Which pressure brings PtSe2 (CdI2 type) to the desired mean nearest-neighbour distance

For PtSe2 (CdI2 type), the aim was to find the pressure at which the mean nearest-neighbour distance reaches 2.5431 Å, to within 0.0006 Å. The calculations were made with vdW-DF-cx in SIESTA. Please keep in mind that the runs are restricted to 0, 1, 2 and 3 GPa.

The starting point was 0 GPa, where the result was 2.5462 Å. With the result too high, I relied on the fact that pressure usually brings the atoms closer together. That points towards 2 GPa, which gave 2.5387 Å. The last two runs, joined by a straight line, suggest about 0.8 GPa. At 1 GPa, the nearest setting available, the result was 2.5428 Å. As this is within the tolerance, no further runs were needed. The search took three runs in total.

For completeness, the table below gives every run, in the order in which it was carried out.

| pressure (GPa) | mean nearest-neighbour distance (Å) |
|---|---|
| 0 | 2.5462 |
| 2 | 2.5387 |
| 1 | 2.5428 |